This record follows a search for the pressure that brings the volume per atom of W5MoN6 (P-6m2) to 9.92 Å³, within 0.02 Å³. All runs used LDA in SIESTA. Calculations are available only at the following settings: 0, 5, 10 and 20 GPa.

The first run, at 20 GPa, gives 9.51 Å³. The value so far is too low. Since pressure lowers the volume per atom, the next run moves to 10 GPa, which gives 9.71 Å³. A straight line through the last two runs reaches the target at about −0.5 GPa. The nearest setting available is 0 GPa, which gives 9.93 Å³. With this result the target of 9.92 Å³ is met, and the search ends.